### Locating the pressure at which TiAl2Bi3O9 (P4/mmm) attains a target density

Objective: the pressure at which TiAl2Bi3O9 (P4/mmm) has a density of 9.16 g/cm³, to within 0.02 g/cm³. Method: PBEsol as implemented in VASP 6.6.1. Calculations are available only at the following settings: 0, 4, 8 and 12 GPa.

At 0 GPa, the initial calculation yields 8.66 g/cm³. It is known that pressure raises the density. As the value so far is too low, the search moves to 4 GPa, which gives 8.83 g/cm³. From a straight line through the last two runs, the target lies at about 11.8 GPa. The run at 12 GPa, the closest available setting, gives 9.15 g/cm³. This lies within the tolerance, and the search ends.

The table below lists every run in the sequence in which it was carried out.

```
pressure (GPa)	density (g/cm³)
0	8.66
4	8.83
12	9.15
```